We search for the strain along [11-20] under uniaxial stress that brings the minimum direct gap of ZnCdTe2 (P3m1) to 0.456 eV within 0.004 eV, using optB88-vdW in CP2K. Before these calculations, we relax the crystal structures with PBE. Runs are available at -2.25, -1.5, -0.75 and 0 % and at no other setting.

At 0 %, the first calculation yields 0.535 eV. With the first run at an end setting already too high, the search continues in the one direction left open. It tries -0.75 % and obtains 0.511 eV.

From the last two runs, a linear estimate puts the target at about -2.47 %. The run at -2.25 %, the nearest available setting, returns 0.455 eV. The result lies within the tolerance, which ends the search after three runs.